For Ga2CdSe4 (I-4), which biaxial strain in the (001) plane gives a density of 5.029 g/cm³, to within 0.008 g/cm³? Calculations with r2SCAN, run in VASP 6.6.1, will tell us. Calculations can only be run at the following settings: 0, +1.5, +3 and +4.5 %.

The first calculation is made at 0 % and gives 5.160 g/cm³. The value so far is too high. Since stretching a crystal usually lowers its density, the next setting should be +1.5 %, which gives 5.100 g/cm³.

A linear estimate from the last two runs puts the target at about +3.3 %. The nearest setting we can use is +3 %, giving 5.047 g/cm³. Not far enough yet, so the next run goes further, to +4.5 %. The result is 5.006 g/cm³. Although 5.029 g/cm³ falls between the results for +3 % and +4.5 %, neither is close enough, and there is no setting between them to try. We therefore report +3 %, at 5.047 g/cm³, as the closest. Interpolating linearly between the two suggests the target would be reached at about +3.7 %.